Using r2SCAN in VASP 6.6.1, we calculate the ionisation energy of 12 films with (100) faces one at a time until one reaches 7.4 eV, within 0.2 eV. All structures had been relaxed with PBE before the properties were calculated with a different method.

We begin from the band gaps obtained in earlier calculations, shown for each candidate in the table that follows.

```
candidate      crystal structure                   film  band gap (eV)
YSc5N6(100)                 C2/m                 20.6 Å            0.2
RuTeSe(100)               Pmn2_1                  9.8 Å            0.2
CsNa2BO3(100)                  –  9 Å, O at the surface            2.3
SiO2(100)                 rutile                 14.8 Å            5.3
NaAlGe(100)               P4/nmm                  4.2 Å            0.3
AuPS4(100)                   I-4                  9.8 Å            0.8
In5Sb4As(100)              I-4m2                  9.3 Å            0.8
LaVO4(100)              I4_1/amd                 11.3 Å            3.2
SiGeO4(100)                 Cmmm                 12.3 Å            3.2
Pd2TeSe3(100)               P2_1                  6.1 Å            0.9
RuGeS(100)                Pmn2_1                  5.9 Å            0.2
SiGe5(100)                  Imm2        6.1 Å, H-capped            1.6
```

Within films with (100) faces, those with a larger band gap have in earlier results mostly shown a higher ionisation energy, so the band gap serves as a guide when choosing among the candidates. We start with RuTeSe(100) and obtain an ionisation energy of 5.0 eV. The value is too low. A larger band gap should help, so we take CsNa2BO3(100), whose band gap is 2.3 eV, and obtain 4.2 eV. This goes against the rule of thumb, since CsNa2BO3(100) lands further from the target. Other things than the band gap matter too, and the search carries on. Since the result is below the target, we turn to a crystal with a larger band gap, namely LaVO4(100) (3.2 eV). It gives 7.3 eV. This crystal satisfies the target of 7.4 eV, which ends the search.